## Finding a crystal with a wanted formation energy among crystals of three elements

We search 9 crystals of three elements for a formation energy of −0.2205 eV/atom, within 0.0500 eV/atom. Candidates are calculated one by one with PBE in Quantum ESPRESSO. As a guide, here is the known mean atomic mass of every candidate.

| candidate | structure | mean atomic mass (u) |
|---|---|---|
| HfTi3Si4 | Pmm2 | 54 |
| InCu4Ge | P-6m2 | 74 |
| Ca3Ru2O7 | I4/mmm | 36 |
| Ga2CuO4 | spinel | 38 |
| AlIn4As5 | I-4 | 86 |
| Hf3MoN2 | Amm2 | 110 |
| Fe2NiPt3 | P2/m | 126 |
| CdCo2O3 | Cm | 46 |
| Ti2TaN3 | P-6m2 | 53 |

A guide for crystals of three elements: when the mean atomic mass is higher, the formation energy is mostly higher. Earlier results show this.

We start with Ti2TaN3, which gives −1.3268 eV/atom. That is too low. So we take a crystal with a higher mean atomic mass: Hf3MoN2, at 110 u. It gives −1.0039 eV/atom. This lies below the target. We move to a higher mean atomic mass and pick Fe2NiPt3 (126 u). It gives −0.2049 eV/atom. That matches the target of −0.2205 eV/atom. The search ends here.